This search covers 14 crystals of space group Fm-3m. It looks for a Debye temperature of 389 K, within 10 K. Each run is a MACE-MPA-0 calculation in MACE for a single candidate.

For each candidate, the mean nearest-neighbour distance was calculated earlier. The table below collects these values.

| candidate | mean nearest-neighbour distance (Å) |
|---|---|
| SrCaHf2O6 | 2.23 |
| FeNi6Pt | 2.55 |
| Ba2TiNbO6 | 2.21 |
| Ba2YNbO6 | 2.25 |
| Sr2CuTeO6 | 2.14 |
| SrCaTi2O6 | 2.12 |
| PaBa2YO6 | 2.38 |
| K2NbVO6 | 2.11 |
| Sr2SiGeO6 | 2.01 |
| Cs2TaNbO6 | 2.25 |
| CaGe2PbO6 | 2.09 |
| HfRuPb2O6 | 2.19 |
| Ba2AlRuO6 | 2.15 |
| SrCaZr2O6 | 2.26 |

Guide for the search: earlier results for crystals of space group Fm-3m. In these, the Debye temperature is mostly lower where the mean nearest-neighbour distance is larger.

The first candidate is Cs2TaNbO6. Its Debye temperature comes out as 517 K. Too high. The next pick is PaBa2YO6, whose mean nearest-neighbour distance is larger, at 2.38 Å. It gives 386 K. This crystal is the one sought. The search ends after two runs.